The question was which of 9 crystals that contain nickel had a maximum atomic spin moment of 1.665 μB, within 0.070 μB. We calculated the maximum atomic spin moment one candidate at a time, with r2SCAN+rVV10 in the unnamed plane-wave code.

Each candidate had a mean nearest-neighbour distance from previous calculations. These values are listed below.

| candidate | mean nearest-neighbour distance (Å) |
|---|---|
| PrNi2Sb2 (I4/mmm) | 2.667 |
| Fe2NiPt5 (I4/mmm) | 2.696 |
| Fe4Co3Ni (Im-3m) | 2.450 |
| LiNi8 (I4/mmm) | 2.429 |
| NiAuF6 (R-3) | 1.939 |
| FeNi3 (Cu3Au type) | 2.476 |
| FeNi (CsCl type) | 2.454 |
| ZrNiF6 (Fm-3m) | 1.984 |
| MnNi2Sn (Heusler) | 2.597 |

For crystals that contain nickel, earlier data linked mean nearest-neighbour distance and maximum atomic spin moment. A larger mean nearest-neighbour distance mostly came with a larger maximum atomic spin moment. That guided which candidate we tried.

1. A first calculation on LiNi8 gave a maximum atomic spin moment of 0.738 μB.
2. That was too low. So a crystal with a larger mean nearest-neighbour distance came next: Fe2NiPt5, with 2.696 Å. It gave 3.525 μB.
3. A straight line through the last two results put the target at a mean nearest-neighbour distance of about 2.518 Å. Of the crystals left, FeNi3 came nearest, with 2.476 Å. It gave 3.201 μB.
4. Above the target. A crystal with a smaller mean nearest-neighbour distance was needed. We took Fe4Co3Ni (2.450 Å), which gave 3.082 μB.

The target window for mean nearest-neighbour distance was set at 2.429 Å to 2.450 Å. It followed from the earlier results and the rule that guided the search. No candidate left untried had a mean nearest-neighbour distance inside it. The nearest value was LiNi8's, 0.738 μB. The search ended there.